The aim is to find the share of Bi replaced by Sb at which the lattice parameter c of CdSnBi2 (I-42d) reaches 13.0005 Å, within 0.0200 Å. This is determined with PBEsol calculations in VASP 6.6.1. Runs are available at 0, 25, 50, 75 and 100 % and at no intermediate or further settings.

Starting at 50 %, the calculated value is 13.1596 Å. The result is too high. A second run at 75 % is needed to see the direction of the change and gives 13.0090 Å. Since this is close enough to 13.0005 Å, the search is complete.